**A target ionisation energy among films with (100) faces**

Target: an ionisation energy of 4.732 eV, within 0.100 eV, among 13 films with (100) faces. Candidates were calculated one by one with r2SCAN in VASP. Before the calculations, the structures were relaxed using PBEsol.

Previous calculations provide the band gap for every candidate, listed below.

```
candidate         crystal structure                     film  band gap (eV)
Al2In3P5(100)                 I-4m2                    8.1 Å          1.489
Cd5TeSe2S2(100)                Imm2                    6.4 Å          2.026
Cs2SnBrCl5(100)                I4mm                    7.4 Å          3.081
Pb5TeSe4(100)                  C2/m                   12.6 Å          0.865
TeSe5(100)                       C2                    5.3 Å          0.560
SiGeSn(100)                    C2/m         18.6 Å, H-capped          0.508
Zr2SO3(100)                       –   10 Å, S at the surface          1.687
AlGaInSb3(100)                 Imm2                   11.1 Å          0.699
ZrTiO4(100)                  Pmn2_1                    7.8 Å          4.333
Zn3CdHgSe5(100)                Imm2                    8.2 Å          1.573
Al4GaSb5(100)                  Imm2                    8.7 Å          0.901
Ga3In3SbAs5(100)                  –  12 Å, Sb at the surface          1.326
MgZnHg3Te5(100)                Imm2                    4.5 Å          1.805
```

Among earlier results for films with (100) faces, those with a larger band gap mostly have a higher ionisation energy, which guides the choice here.

The search starts with Cs2SnBrCl5(100), giving 7.351 eV. The value is too high, so the next candidate, SiGeSn(100), has a smaller band gap (0.508 eV). It yields 4.468 eV. From the last two runs, a linear estimate points to a band gap of about 0.744 eV. AlGaInSb3(100), with 0.699 eV, is closest among the rest and yields 4.780 eV. This crystal matches the target of 4.732 eV, and the search stops.